Matching a target bulk modulus within crystals of space group Pmm2

Goal: among 13 crystals of space group Pmm2, one with a bulk modulus of 39.6 GPa, within 5.0 GPa. Candidates run one by one with PET-MAD-S 1.6 in UPET 0.3.1. From earlier calculations, the candidates have the following mean nearest-neighbour distances.

```json
[
  {"candidate": "ZnHgTeSe", "mean nearest-neighbour distance (Å)": 2.585},
  {"candidate": "Mg2Cd4Te5Se", "mean nearest-neighbour distance (Å)": 2.777},
  {"candidate": "Al3InSb2AsP", "mean nearest-neighbour distance (Å)": 2.513},
  {"candidate": "ZrHf3CN3", "mean nearest-neighbour distance (Å)": 2.267},
  {"candidate": "Ga4BiSb3", "mean nearest-neighbour distance (Å)": 2.672},
  {"candidate": "TiZnSeC", "mean nearest-neighbour distance (Å)": 2.130},
  {"candidate": "Mg3SbAs", "mean nearest-neighbour distance (Å)": 2.719},
  {"candidate": "AlGaIn2Sb2As2", "mean nearest-neighbour distance (Å)": 2.583},
  {"candidate": "GaIn5BiP5", "mean nearest-neighbour distance (Å)": 2.548},
  {"candidate": "AlAg6Bi", "mean nearest-neighbour distance (Å)": 2.869},
  {"candidate": "ZrWS2", "mean nearest-neighbour distance (Å)": 2.516},
  {"candidate": "Ta3Nb3Al2", "mean nearest-neighbour distance (Å)": 2.639},
  {"candidate": "MgCdSeS", "mean nearest-neighbour distance (Å)": 2.514}
]
```

Among crystals of space group Pmm2, a larger mean nearest-neighbour distance has mostly gone with a lower bulk modulus in earlier results. The choice follows this.

Beginning with Ga4BiSb3, the result is 45.6 GPa.

The result is too high, so Mg2Cd4Te5Se follows, its mean nearest-neighbour distance larger at 2.777 Å. Result 38.3 GPa.

This is the crystal sought, found after two runs.